For Sn3SeS5 (P3m1), the uniaxial stress is to be brought to -0.5 GPa within 0.1 GPa by choosing the strain along [0001] under uniaxial stress. Runs use SevenNet-l3i5+D3(BJ) in SevenNet. No setting other than -3, -1.5, +1.5 and +3 % can be run.

The search begins at +1.5 %, which gives 0.3 GPa. -1.5 % is tried next because the value so far is too high and more stretching needs more tensile stress. The result is -0.5 GPa. That meets the target of -0.5 GPa within the tolerance, so no further runs are needed.